# Screening crystals of space group P1 for a target formation energy

Among 15 crystals of space group P1, one with a formation energy of −2.32 eV/atom, within 0.06 eV/atom, is sought. Each candidate gets its own PBEsol calculation in the unnamed plane-wave code.

From earlier calculations, mean nearest-neighbour distance for each candidate is as follows.

```
candidate	mean nearest-neighbour distance (Å)
Ga3In2AsN4	2.05
Zr2HfSi3N8	1.81
Zn10TeSe3S6	2.35
Si3CO8	1.52
HfTa2Nb2C5	2.22
ZnBe2Cd3Se6	2.34
AlCd2AgTe4	2.68
Al2GaInSbP3	2.41
Zn2HgS3	2.35
FeGe2Te2Se	2.62
Al4Ga2SbAs3P2	2.41
Zn4AsPH2O10	1.56
ZnAg2GeTe2Se2	2.52
GeSn3Se2S6	2.36
PdPt3Te2Se2S4	2.34
```

Guide for the choice: in earlier results for crystals of space group P1, mean nearest-neighbour distance and formation energy mostly rise together, a larger mean nearest-neighbour distance with a higher formation energy.

GeSn3Se2S6 is calculated first and gives −0.31 eV/atom.

The value lies above the target. A smaller mean nearest-neighbour distance is called for, and Si3CO8, at 1.52 Å, gives −2.35 eV/atom.

Found after two runs: this crystal is within the tolerance of the target value.